Selecting one of the crystals that contain zinc by its effective electron mass

In this exercise, the effective electron mass of 12 crystals that contain zinc is calculated candidate by candidate with r2SCAN in VASP, until one is found at 0.10 mₑ within 0.01 mₑ. The band gap of each candidate is known from earlier calculations and is listed in the following table.

| candidate | band gap (eV) |
|---|---|
| Na12Zn2SeS7 (P3m1) | 2.64 |
| ZnCd3TeSe2S (Pm) | 0.86 |
| ZnAg2SiS4 (I-42m) | 1.66 |
| Zn4SiSn3P8 (C2) | 1.46 |
| Zn5HgS6 (P3m1) | 1.40 |
| Zn4Te2SeS (P-42m) | 1.45 |
| ZnCd8Hg3Se10S2 (P1) | 0.66 |
| MgZnSe2 (I-42d) | 2.59 |
| Mg3Zn2Cd3Se8 (Pm) | 1.79 |
| Zn7HgTe8 (Pm) | 1.27 |
| Mg4ZnCdO6 (Cm) | 2.42 |
| Mg2ZnCdSe4 (Cm) | 2.00 |

Among crystals that contain zinc, a larger band gap has mostly gone together with a larger effective electron mass in earlier results. We use this tendency to choose among the candidates.

The first candidate is Na12Zn2SeS7. Its effective electron mass comes out as 0.29 mₑ.

The value lies above the target, which points to a crystal with a smaller band gap. For Zn7HgTe8, with 1.27 eV, the result is 0.10 mₑ.

The value is within the tolerance of the target, and this crystal is the one sought.